Searching crystals of space group C2/m for a target formation energy

This page follows a search among 13 crystals of space group C2/m for a formation energy of -1.807 eV/atom, within 0.090 eV/atom. Each candidate gets its own MACE-MPA-0 calculation in MACE. The following table gives the mean nearest-neighbour distance of the candidates, taken from earlier calculations.

| candidate | mean nearest-neighbour distance (Å) |
|---|---|
| Ta2Nb5C7 | 2.229 |
| NaBiO2 | 2.198 |
| Sr2ZrHfO6 | 2.183 |
| Ba2TiRuO6 | 2.152 |
| ZrTa5C6 | 2.231 |
| Si2Ge | 2.380 |
| HfTiN2 | 2.162 |
| Co2NiSi6 | 2.323 |
| Zr5CN4 | 2.295 |
| Ge3PbTe2Se2 | 2.879 |
| Sc3Ga2N5 | 2.178 |
| ScAlCu2O4 | 1.895 |
| HfTaNb2C4 | 2.250 |

Among crystals of space group C2/m, a larger mean nearest-neighbour distance mostly goes with a higher formation energy, according to earlier results. This guides which candidate we try. The first candidate is ScAlCu2O4, and its formation energy comes out as -2.305 eV/atom. The value falls short, and Ba2TiRuO6 (mean nearest-neighbour distance 2.152 Å, which is larger) comes next, giving -2.360 eV/atom. For Ba2TiRuO6, the value goes the wrong way, which shows that the mean nearest-neighbour distance is not all that counts. We need a higher result, so we take Zr5CN4, with a larger mean nearest-neighbour distance of 2.295 Å. The calculation gives -1.614 eV/atom. A straight line through the last two results puts the target at a mean nearest-neighbour distance of about 2.258 Å. Of the crystals left, HfTaNb2C4 comes nearest, with 2.250 Å. It gives -0.718 eV/atom. HfTaNb2C4 moves the result away from the target, which shows the limits of the mean nearest-neighbour distance as a guide. Since the value is too high, we try Sc3Ga2N5, which has a smaller mean nearest-neighbour distance (2.178 Å). It gives -1.158 eV/atom. Fitting a straight line to the last two results gives about 2.072 Å for the mean nearest-neighbour distance. The closest candidate left is HfTiN2 (2.162 Å), which yields -1.785 eV/atom. That makes this crystal the one we want, and we stop here.